At which pressure does the Fermi velocity of NbB2 (P6/mmm) come to 8.605 ×10⁵ m/s, within 0.020 ×10⁵ m/s? We settle this by calculations with rSCAN in VASP. Calculations are available only at the following settings: 0, 2.5, 5 and 10 GPa.

The search opens with a run at 0 GPa, which gives 8.523 ×10⁵ m/s.

The opening run was placed at the edge of the range of settings. Its result fell short of the target, which leaves only the settings on one side to explore. Moving to 2.5 GPa gives 8.604 ×10⁵ m/s.

That is close enough to the target of 8.605 ×10⁵ m/s, and the search stops.